The candidates are 9 silver-doped crystals, and the target is a change in volume per atom of -0.973 %, within 0.100 %. Calculations with LDA in VASP 6.6.1 treat them one at a time. The table below lists the distance to the site's neighbours of every candidate, taken from earlier calculations.

| candidate | crystal structure | defect | mean distance to neighbours (Å) |
|---|---|---|---|
| Mg2PtO4 | Imma | Ag-doped, cell of 28 atoms | 2.127 |
| MgSnSeS | R3m | Ag-doped, cell of 28 atoms | 2.748 |
| AlCu | R-3m | Ag-doped, cell of 32 atoms | 2.705 |
| MgAl2Ir | Heusler | Ag-doped, cell of 32 atoms | 2.619 |
| SnPbSe2 | R-3m | Ag-doped, cell of 28 atoms | 2.871 |
| BaMg14Ga | Amm2 | Ag-doped, cell of 32 atoms | 3.121 |
| Al6NiRu | P-6m2 | Ag-doped, cell of 32 atoms | 2.696 |
| MgS | P6_3mc | Ag-doped, cell of 32 atoms | 2.458 |
| Mg2Zn3O5 | Cm | Ag-doped, cell of 30 atoms | 2.170 |

Within silver-doped crystals, those with a larger distance to the site's neighbours have mostly shown a smaller change in volume per atom in earlier results, and the selection follows this rule.

1. First, Ag-doped SnPbSe2 is calculated, giving a change in volume per atom of -1.978 %.
2. Since the result falls short of the target, the next choice is Ag-doped MgAl2Ir, whose distance to the site's neighbours of 2.619 Å is smaller. It yields 0.027 %.
3. From a linear estimate, the target should correspond to a distance to the site's neighbours of about 2.745 Å. Next is Ag-doped MgSnSeS, whose distance to the site's neighbours of 2.748 Å is nearest to that, giving -0.967 %.

The search therefore ends here, with this crystal as the one sought.